Target: a maximum gap near the Fermi level of 2.0 eV, within 0.1 eV, among 13 point defects in crystals that contain germanium. Each candidate is calculated in turn with r2SCAN in GPAW 26.7.0. From earlier calculations, the distance to the site's neighbours of each candidate is:

| candidate | crystal structure | defect | mean distance to neighbours (Å) |
|---|---|---|---|
| Si6GeC5 | P31m | P-doped, cell of 36 atoms | 2.0398 |
| Si5Ge2C | I-4 | As-doped, cell of 32 atoms | 2.3951 |
| Si3Ge5 | P3m1 | 3.33% Sb | 2.6066 |
| HfGeSn2O8 | Immm | Al-doped, cell of 24 atoms | 1.9617 |
| Si3Ge | P-4m2 | Ga-doped, cell of 32 atoms | 2.4039 |
| Si4Ge | R3m | As-doped, cell of 30 atoms | 2.4249 |
| GeSnO4 | Cmmm | 25% Ta | 2.0265 |
| Si2GeSn | R3m | As-doped, cell of 28 atoms | 2.4401 |
| SiGe4 | C2/m | 16.7% Ga | 2.4319 |
| Si11Ge | Pmm2 | Mg-doped, cell of 24 atoms | 2.7705 |
| MgZnGeO4 | Imma | Au-doped, cell of 28 atoms | 2.2766 |
| Si3Ge3N8 | R3 | O-doped, cell of 28 atoms | 1.8871 |
| Ge3As4 | I-43d | Ce-doped, cell of 28 atoms | 2.8830 |

Guided by earlier results for point defects in crystals that contain germanium, where a larger distance to the site's neighbours mostly came with a smaller maximum gap near the Fermi level, the search picks candidates accordingly.

A first calculation for Ga-doped Si3Ge returns 0.5 eV. Since the result falls short, O-doped Si3Ge3N8 is chosen for its smaller distance to the site's neighbours of 1.8871 Å. Result: 3.2 eV. The next choice follows a straight line through the last two results, which reaches the target at a distance to the site's neighbours near 2.1168 Å. Nearest remaining is P-doped Si6GeC5 (2.0398 Å), with 0.9 eV. Linear estimate from the last two results: a distance to the site's neighbours of about 1.9668 Å. The closest candidate left is Al-doped HfGeSn2O8, at 1.9617 Å, which yields 2.5 eV. A straight line through the last two results puts the target at a distance to the site's neighbours of about 1.9861 Å. Of the remaining candidates, GeSnO4 with 25% Ta comes nearest (2.0265 Å), and it gives 2.0 eV. Since this crystal fits, the search stops after five runs.